### Locating a chosen elastic constant C12 among crystals of space group P3m1

Which of 11 crystals of space group P3m1 has an elastic constant C12 of 149.27 GPa, within 8.00 GPa? To find out, the elastic constant C12 is calculated with MACE-MPA-0 in MACE for one candidate at a time. As a starting point, the volume per atom of each candidate is taken from earlier calculations and shown in the table.

```
candidate    volume per atom (Å³)
Si3Sn5                      29.42
Al2GaSbP2                   23.41
Ti3Al2Mo3C4                 12.33
Ge2Sn                       27.02
CoNiRu                      12.19
Cu3Au3Sn5Sb                 21.75
HfTa4NbC2N4                 11.21
MgZn4SnO6                   13.30
Ta2V3CN4                     9.82
InBN2                       10.62
ZrHf2C2N                    12.40
```

Previous results for crystals of space group P3m1 indicate that a larger volume per atom mostly comes with a lower elastic constant C12. Candidates are chosen with this in mind.

1. A first calculation, for Ta2V3CN4, yields an elastic constant C12 of 200.89 GPa.
2. Above the target as it is, this result calls for a crystal with a larger volume per atom. The choice falls on MgZn4SnO6, with 13.30 Å³, which gives 83.48 GPa.
3. The linear estimate from the last two results is a volume per atom of about 11.35 Å³. Closest to this among those left is HfTa4NbC2N4 at 11.21 Å³, giving 240.33 GPa.
4. Drawing a straight line through the last two points, one expects the target at a volume per atom of roughly 12.42 Å³. The nearest remaining crystal is ZrHf2C2N, with 12.40 Å³, which yields 151.96 GPa.

That matches the target of 149.27 GPa within the tolerance, so this is the crystal that was looked for.